Which of 10 crystals that contain lead has a formation energy of -1.66 eV/atom, within 0.08 eV/atom? We calculate the formation energy with SevenNet-0 in SevenNet 0.13.0, one candidate at a time. Known in advance: the mean atomic mass of each candidate. Here it is:

| candidate | structure | mean atomic mass (u) |
|---|---|---|
| Ti4Pb2O9F2 | C2/m | 46.34 |
| Pb2Br2O | Cmmm | 118.04 |
| CdRh2Pb3 | Fmm2 | 156.64 |
| ZrSn2Pb3O9 | P-3m1 | 72.95 |
| BaZrRuPbO6 | P4mm | 63.28 |
| ZnPbSe2 | R-3m | 107.63 |
| TiPbSeO2 | Pmm2 | 73.21 |
| Zr3Cu4Pb2 | P-62m | 104.70 |
| NbPb2O4 | I4/mmm | 81.61 |
| Sc4AgPb | P-6m2 | 82.48 |

Earlier results for crystals that contain lead show that a higher mean atomic mass mostly goes with a higher formation energy. This guides the choice.

First candidate: Ti4Pb2O9F2. Result: -2.75 eV/atom.

Below the target. Next candidate: Sc4AgPb, with a higher mean atomic mass of 82.48 u. Result: -0.31 eV/atom.

A straight line through the last two results puts the target at a mean atomic mass of about 62.48 u. Of the remaining candidates, BaZrRuPbO6 comes nearest (63.28 u). It gives -2.10 eV/atom.

A straight line through the last two results reaches the target at a mean atomic mass near 68.00 u. The closest candidate still left is ZrSn2Pb3O9 (72.95 u), which gives -1.76 eV/atom.

From a straight line through the two most recent points, a mean atomic mass of about 75.79 u is expected to meet the target. Among those left, TiPbSeO2 (73.21 u) is nearest, and its result is -1.73 eV/atom.

So the search ends with this crystal, close enough to -1.66 eV/atom.